The question addressed here is at which share of Zn replaced by Cd the lattice parameter c of MgZn5O6 (Cm) equals 8.406 Å to within 0.030 Å. Calculations with PBE in GPAW are used to answer it. The available runs are restricted to the settings 0, 40, 60, 80 and 100 %.

Starting at 100 %, the calculation returns 8.473 Å.

Because the initial run was made at the extreme setting and its value was too high, the search could continue in one direction only. At 80 % the value is 8.302 Å.

Neither 80 % nor 100 %, which are neighbours among the available settings, gives a result within the tolerance, although the target of 8.406 Å lies between them. The nearest is 100 % with 8.473 Å. Interpolating linearly, the target would be reached at about 92 %.